# A search among crystals that contain sodium for a chosen band gap

The task is to identify, from 12 crystals that contain sodium, a crystal whose band gap equals 4.160 eV within 0.100 eV. I proceed candidate by candidate, calculating the band gap with PBEsol0 in VASP. The crystal structures used here had previously been relaxed with PBEsol. To guide the search, I use the mean atomic mass, which is known for all candidates and given below.

```json
[
  {"candidate": "Na4H3F (P4/mmm)", "mean atomic mass (u)": 14.25},
  {"candidate": "NaLiSe (P4/nmm)", "mean atomic mass (u)": 36.30},
  {"candidate": "Na2Mg2SbAs (Pccm)", "mean atomic mass (u)": 48.55},
  {"candidate": "NaLiAlCoO4 (Cm)", "mean atomic mass (u)": 22.48},
  {"candidate": "NaAgSe (P4/nmm)", "mean atomic mass (u)": 69.94},
  {"candidate": "NaLiNb2O6 (R3)", "mean atomic mass (u)": 31.17},
  {"candidate": "KNaSe (P4/nmm)", "mean atomic mass (u)": 47.02},
  {"candidate": "Na2AlCoO4 (C2/m)", "mean atomic mass (u)": 24.49},
  {"candidate": "Na2Pd3Se4 (Fddd)", "mean atomic mass (u)": 75.68},
  {"candidate": "Na2HgSnSe3S (Cm)", "mean atomic mass (u)": 79.28},
  {"candidate": "Na6BiP (P-6m2)", "mean atomic mass (u)": 47.24},
  {"candidate": "NaMgSb (P4/nmm)", "mean atomic mass (u)": 56.35}
]
```

In earlier results for crystals that contain sodium, the mean atomic mass and the band gap have mostly moved in opposite directions, a higher mean atomic mass going with a smaller band gap. I follow this trend in picking the next candidate.

The search starts with Na2Pd3Se4. Its band gap is 1.749 eV. Since the value falls short of the target, the next candidate should have a lower mean atomic mass. I chose KNaSe (47.02 u) and obtained 3.609 eV. On a linear estimate, the target corresponds to a mean atomic mass of about 38.53 u. Among the candidates not yet tried, NaLiSe is closest with 36.30 u. Its result is 4.101 eV. This is the crystal I was looking for, so the search ends here, after three runs.